## Searching among sodium-doped crystals for a prescribed change in volume per atom

Among 8 sodium-doped crystals, we seek one whose change in volume per atom is 1.391 % within 0.100 %, calculating candidates one by one with r2SCAN in the unnamed plane-wave code.

For each candidate the distance to the site's neighbours has been computed before, and the results are set out here.

| candidate | crystal structure | defect | mean distance to neighbours (Å) |
|---|---|---|---|
| CaO2 | C2/c | Na-doped, cell of 54 atoms | 2.45 |
| TaNO | C2/m | Na-doped, cell of 48 atoms | 2.52 |
| BaTiO3 | R3m | Na-doped, cell of 45 atoms | 2.84 |
| SrCl2 | fluorite | Na-doped, cell of 48 atoms | 3.04 |
| TiO2 | I4_1/amd | Na-doped, cell of 54 atoms | 2.28 |
| SiO2 | P4_2/mnm | Na-doped, cell of 48 atoms | 2.03 |
| Ge | diamond | Na-doped, cell of 32 atoms | 2.69 |
| TaC | rock salt | Na-doped, cell of 54 atoms | 2.30 |

Which candidate to try is decided with reference to sodium-doped crystals, for which earlier work shows that a larger distance to the site's neighbours is mostly accompanied by a smaller change in volume per atom.

The calculation for Na-doped TaNO, the first candidate, yields 3.478 %.

The value lies above the target, and Na-doped BaTiO3, whose distance to the site's neighbours of 2.84 Å is larger, is tried next. The result is −1.217 %.

The two most recent results, taken as lying on a straight line, indicate a distance to the site's neighbours of approximately 2.66 Å. Na-doped Ge, with 2.69 Å, is closest to this and yields 2.407 %.

Taken together, the results so far and the rule that guided the search require the sought crystal to have a distance to the site's neighbours between 2.69 Å and 2.84 Å, yet none of the candidates still untried falls within that interval. The closest result, 2.407 %, was that of Na-doped Ge.